# Screening films that contain silicon for a wanted electron affinity

The question for this entry: which of 11 films that contain silicon has an electron affinity of 3.45 eV, within 0.10 eV? We calculate the electron affinity with WC in SIESTA, one candidate at a time. Earlier calculations give the band gap for each candidate, as listed below.

| candidate | crystal structure | film | band gap (eV) |
|---|---|---|---|
| Si7C(11-20) | P3m1 | 3.6 Å | 0.71 |
| Si3N4(0001) | P6_3/m | 4.4 Å | 1.13 |
| SiGe(110) | zinc blende | 11.9 Å, H-capped | 0.99 |
| Si3F(111) | – | 10 Å, H-capped, F at the surface | 0.83 |
| Si3Sn(100) | Pmn2_1 | 6.0 Å, H-capped | 1.38 |
| Si3Br(111) | – | 10 Å, H-capped, Br at the surface | 0.79 |
| SnSiO4(010) | – | 10 Å, O at the surface | 1.03 |
| SiGe2Sn(11-20) | R3m | 4.1 Å, H-capped | 1.91 |
| Si3H(111) | – | 10 Å, H-capped, H at the surface | 1.05 |
| Y2Si3N4O3(100) | P-42_1m | 7.6 Å | 1.39 |
| Si3Cl(111) | – | 10 Å, H-capped, Cl at the surface | 0.86 |

For films that contain silicon, earlier results show an electron affinity that is mostly smaller where the band gap is larger. We let this guide which candidate to try.

The first candidate is Si3H(111). Its electron affinity comes out as 3.78 eV. To bring the value down we choose a larger band gap: Si3N4(0001) has 1.13 eV and gives 4.71 eV. The result for Si3N4(0001) moved away from the target, against the rule of thumb, so the band gap is not all that counts. We carry on with the search. To bring the value down we choose a larger band gap: Y2Si3N4O3(100) has 1.39 eV and gives 2.92 eV. Fitting a straight line to the last two results gives an estimated band gap of 1.31 eV. Si3Sn(100), at 1.38 eV, is the best match left. It yields 3.39 eV. The result lies within the tolerance, so this crystal is the one we wanted.